# Tuning the band gap of Si11Sn (R3) by biaxial strain in the (0001) plane

Goal: a band gap of 0.228 eV (within 0.008 eV) for Si11Sn (R3), reached by changing the biaxial strain in the (0001) plane. Calculations were done with RPBE in GPAW. Before these calculations, all structures had already been relaxed with LDA. Only the settings 0, +1.5, +3 and +4.5 % were available for the runs.

A first run was made at 0 % and gave 0.393 eV.

After the first run at the end of the range gave too high a value, the only settings left were on one side of it. We ran +3 % next. The result was 0.380 eV.

Still short of the target, though moving the right way. We went on to +4.5 %, which gave 0.229 eV.

That result met the target of 0.228 eV, and no further runs were made.